Effective electron mass across crystals that contain antimony

I used LAK in VASP to find which of 14 crystals that contain antimony reaches an effective electron mass of 0.430 mₑ. The tolerance was 0.030 mₑ, and each run covered one candidate. The structures were not relaxed with the method used here. That step was done with PBE.

From earlier calculations we have the band gap for each candidate:

```
candidate	band gap (eV)
Al3In3SbAs2P3 (P31m)	1.050
Al3GaSb2As2 (Fmm2)	1.081
Sn4BiSb3O14 (R-3m)	2.538
Na2BiSbO4 (P1)	1.714
Al2InSbAs2 (Cm)	1.430
Al2GaSb2As (P3m1)	0.709
Al5Sb3As2 (I-4m2)	1.627
AlGaSbAs (Pc)	0.765
TaSbO5 (I4mm)	2.373
Al2Ga3Sb5 (I-4m2)	0.853
Al2GaSbN2 (P2_1)	1.041
Na3SbO4 (P2/c)	2.790
VBi2SbO8 (I-4)	2.833
Sr4Sb2O (I4/mmm)	1.415
```

Among crystals that contain antimony, a larger band gap mostly goes with a larger effective electron mass. That is what earlier results show. It guided my choice here.

The search began with Al2Ga3Sb5. That gives 0.057 mₑ. This falls short. Sr4Sb2O has a larger band gap, 1.415 eV, so I tried it next. It gives 0.256 mₑ. The last two results, on a straight line, reach the target at a band gap near 1.906 eV. Among the candidates left, Na2BiSbO4 is nearest with 1.714 eV. It comes out at 0.457 mₑ. The answer is Na2BiSbO4, at 0.457 mₑ.